### Adjusting share of Sc replaced by Zr to reach a chosen mean nearest-neighbour distance in Sc2BC2 (I4/mmm)

Task: set the share of Sc replaced by Zr so that the mean nearest-neighbour distance of Sc2BC2 (I4/mmm) is 1.807 Å, within 0.002 Å. Method: PET-OMAD-S. Program: UPET. The choice of setting is limited to 0, 25, 50, 75 and 100 %.

The first run, at 50 %, gives 1.788 Å.

Below the target. One point gives no direction. Second run at 25 %: 1.779 Å.

The step made things worse. At 75 %, on the other side, the run gives 1.795 Å.

The value moved toward the target but did not reach it. So the run at 100 % goes further. It gives 1.808 Å.

This is close enough. The search stops.